Among 17 sheets that contain chlorine, we search for one with an electron affinity of 3.806 eV within 0.100 eV, calculating each candidate separately with HSE06 in VASP. Before these calculations, the structures were relaxed with a different method, PBE+D3(BJ).

The band gap of each candidate is known from earlier calculations and is listed in the table below.

```
candidate                       form  band gap (eV)
Bi4BrCl3O4              single layer          3.623
MgCdCl4                     3 layers          5.458
HfTiN2Cl2               single layer          2.199
CuTe2Cl                     2 layers          1.414
YScCl6                  single layer          5.747
MgZnCl4                     3 layers          5.917
InClO                       2 layers          3.994
InAgCl4                 single layer          3.513
Al2Cu2Bi2S3Cl8              2 layers          2.263
AlCl3                   single layer          6.987
Mg2BrCl3                single layer          6.916
Bi2PICl2                    2 layers          1.608
MgCdBr2Cl2              single layer          4.922
ZrNCl                   single layer          2.939
LiBiCl4                     2 layers          3.798
CuCl                    single layer          4.098
CdCl2           parallel, Cl over Cd          5.175
```

The next candidate was chosen using a trend from earlier results for sheets that contain chlorine: a larger band gap mostly goes with a smaller electron affinity. The first calculation, for InClO, gives 4.721 eV. The result is above the target, so we choose a crystal with a larger band gap, namely YScCl6 (5.747 eV). It gives 3.451 eV. A straight line through the last two results suggests a band gap near 5.257 eV. Of those remaining, CdCl2 (5.175 eV) is closest, and it gives 3.766 eV. This crystal meets the target within the tolerance, which ended the search after three runs.